## The minimum direct gap of Si3N4 (P6_3/m) as a function of strain along [0001] under uniaxial stress

At which strain along [0001] under uniaxial stress does the minimum direct gap of Si3N4 (P6_3/m) come to 5.695 eV, within 0.020 eV? We answer this with HSE06 calculations in VASP. The crystal structures had been relaxed with PBEsol before these calculations. Calculations are available only at -1, 0, +1 and +2 %.

The first run, at 0 %, gives 6.004 eV. With the value too high and only one point available, the direction is unclear. A second run at +2 % gives 5.681 eV. This result lies within the tolerance, which ends the search after two runs. Exactly 5.695 eV would follow at about +1.91 %, by interpolation between the runs.